## Searching among crystals that contain indium for a chosen effective electron mass

Here the search runs over 8 crystals that contain indium: the aim is an effective electron mass of 0.232 mₑ, within 0.020 mₑ, and each candidate is calculated on its own with PBE in VASP. For each candidate, the minimum direct gap has already been calculated. Those values are as follows.

```json
[
  {"candidate": "Al2InSb3 (P3m1)", "minimum direct gap (eV)": 0.4},
  {"candidate": "Ga7InAs3P5 (Cm)", "minimum direct gap (eV)": 0.8},
  {"candidate": "LuInSi2O7 (C2)", "minimum direct gap (eV)": 3.3},
  {"candidate": "YSc2In2N5 (Cm)", "minimum direct gap (eV)": 1.4},
  {"candidate": "AlGaIn2P4 (Pmm2)", "minimum direct gap (eV)": 1.2},
  {"candidate": "Sc2GaIn3N6 (Cm)", "minimum direct gap (eV)": 0.8},
  {"candidate": "AlInCu2O4 (Imm2)", "minimum direct gap (eV)": 1.0},
  {"candidate": "Sc5InN6 (R32)", "minimum direct gap (eV)": 2.0}
]
```

Earlier results for crystals that contain indium show that those with a larger minimum direct gap mostly have a larger effective electron mass as well, which helps to guide the choice. The first candidate is AlGaIn2P4, with an effective electron mass of 0.104 mₑ. Since the value is below the target, a crystal with a larger minimum direct gap comes next. Sc5InN6, whose minimum direct gap is 2.0 eV, yields 0.559 mₑ. Joining the last two results with a straight line gives a minimum direct gap of about 1.4 eV for the target, and among the remaining crystals YSc2In2N5 (1.4 eV) lies nearest. Its result is 0.458 mₑ. That brings the search to a close, empty-handed. Both the rule used to pick candidates and the results in hand indicate that the crystal sought would have a minimum direct gap in the range from 1.2 eV to 1.4 eV. There is, though, no candidate yet to be tried within that range. Across all three runs, the nearest figure was 0.104 mₑ, for AlGaIn2P4.